Finding the biaxial strain in the (001) plane that gives CdPbS2O6 (Pm) the wanted band gap

The question here is what biaxial strain in the (001) plane brings the band gap of CdPbS2O6 (Pm) to 2.472 eV, to within 0.004 eV. Calculations with PBEsol in VASP answer it. For this check, the available settings are -0.75, 0, +0.75 and +1.5 %, so the answer has to come from one of those.

Starting point 0 %, result 2.520 eV. Above target. To see which way to go, the next run is at -0.75 %, with 2.556 eV.

Drawing a straight line through the last two results puts the target near +1.00 %. I ran the nearest setting, +0.75 %, and got 2.497 eV. A straight line through the last two runs reaches the target at about +1.39 %. The nearest available setting is +1.5 %, which gives 2.475 eV. Good enough. The search ends here, after four runs in total.